Tuning the mean nearest-neighbour distance of Si2GeSn (P-4m2) through the biaxial strain in the (001) plane

To find the biaxial strain in the (001) plane at which Si2GeSn (P-4m2) attains a mean nearest-neighbour distance of 2.5102 Å, within 0.0020 Å, we performed a series of WC calculations with SIESTA. Since runs are possible only at -2, -1, 0, +1 and +2 %, the answer is restricted to these values.

An initial calculation at −1 % yields 2.4775 Å. It is known that stretching a crystal usually moves its atoms apart. As the current result was too low, this pointed to +1 % as the next setting, and the run there gave 2.4989 Å. From a linear estimate through the previous two runs, the target should lie at about +2.1 %. The closest setting that can be used is +2 %, and it gives 2.5095 Å. The result is thus within the tolerance, and the search concluded after three runs in total.